# On the strain along [001] under uniaxial stress required for a given density of Fe3Ni2 (C2/m)

This problem asks for the strain along [001] under uniaxial stress that brings the density of Fe3Ni2 (C2/m) to 8.81 g/cm³, within 0.01 g/cm³. Each run is a PBEsol calculation in VASP. Only the settings -2.25, -1.5, -0.75 and 0 % are available for the runs.

The search begins at 0 %, where the result is 8.68 g/cm³.

The current value is too low. It is known that stretching a crystal usually lowers its density, so the search continues with -1.5 %, which yields 8.76 g/cm³.

Taking the last two runs and assuming a straight line, the target is expected near -2.44 %. The nearest possible setting is -2.25 %, and it gives 8.81 g/cm³.

This is within the tolerance, and the search ends here.

The runs described above are listed in the table below, in the order in which they were carried out.

| strain (%) | density (g/cm³) |
|---|---|
| 0 | 8.68 |
| -1.5 | 8.76 |
| -2.25 | 8.81 |